## Screening crystals of space group P-43m for a target effective electron mass

Which of 10 crystals of space group P-43m has an effective electron mass of 0.863 mₑ, within 0.050 mₑ? To find out, we calculate the effective electron mass of one candidate after another with PBEsol in VASP. The table below gives the minimum direct gap of the candidates, as obtained in earlier calculations.

```
candidate   minimum direct gap (eV)
LuSc3N4                        2.27
MgCd3Te4                       1.05
TaCu3S4                        2.32
B4P3N                          0.44
Na3CaYTe4                      2.45
Al3GaSb4                       0.66
Na3LiI4                        3.79
Hf3TiO8                        3.47
Na3LuCdSe4                     1.21
Mg3CdSe4                       1.93
```

For crystals of space group P-43m, previous results indicate that the effective electron mass is mostly larger where the minimum direct gap is larger. This trend is used to choose candidates.

Starting with Hf3TiO8, we obtain an effective electron mass of 2.071 mₑ. Since the value is too high, the next candidate is Na3LuCdSe4, with a smaller minimum direct gap of 1.21 eV. Its result is 0.305 mₑ. From a linear estimate through the last two results, the target lies near a minimum direct gap of 1.92 eV. The closest remaining candidate is Mg3CdSe4, at 1.93 eV, which gives 0.161 mₑ. Against expectation, the result for Mg3CdSe4 is further off. The minimum direct gap is only a rough guide, and the search proceeds. Since the value is too low, the next candidate is Na3CaYTe4, with a larger minimum direct gap of 2.45 eV. Its result is 0.878 mₑ. This is the crystal that was looked for, so the search ends here.